The search covers 11 crystals of space group C2, with the goal of a minimum direct gap of 1.2 eV within 0.2 eV. One candidate at a time is calculated with HSE06@PBE, run in GPAW 26.7.0. Before these calculations, all structures were relaxed with PBEsol.

The mean atomic mass of each candidate is known beforehand and appears in the table below.

| candidate | mean atomic mass (u) |
|---|---|
| WSnS5 | 66.1 |
| Y2TaNbO8 | 48.3 |
| ZrSi2GeO8 | 29.0 |
| TaNbAl2S8 | 48.7 |
| HfMoO5 | 50.6 |
| Ga3In5Te8 | 112.8 |
| Si3SnO8 | 27.6 |
| Li6HS2Cl | 14.2 |
| Hf3Si3N8 | 52.3 |
| BaSrGa4Te8 | 108.9 |
| CdSi2PbO7 | 44.3 |

In earlier results for crystals of space group C2, candidates with a higher mean atomic mass have mostly had a smaller minimum direct gap. This is used here to narrow the choice.

We begin with Ga3In5Te8, for which the calculation gives 0.7 eV.

The result lies below the target, so the next choice is BaSrGa4Te8, with a lower mean atomic mass of 108.9 u. This gives 1.3 eV.

This is the crystal the search was looking for, so no further candidates need to be checked.